The problem is to find the thickness of a film with (101) faces at which the mean nearest-neighbour distance of Th2Al (I4/mcm) reaches 3.042 Å, within 0.003 Å. Calculations with MACE-MPA-0 in MACE are used to answer it. The admissible settings for a run are 4.5, 6.7, 9 and 11.2 Å. No other values can be treated.

At 9 Å, the initial run gives 3.052 Å. This value is too high. One run alone cannot show which way to go, so we next calculate at 11.2 Å, with the result 3.063 Å. Since the last step went the wrong way, we reverse direction and try 4.5 Å. This gives 3.011 Å. Since the target is bracketed by the runs at 4.5 Å and 9 Å, the next run is at 6.7 Å, between the two. It gives 3.041 Å. The result therefore meets the target within the tolerance. In total, four runs were needed.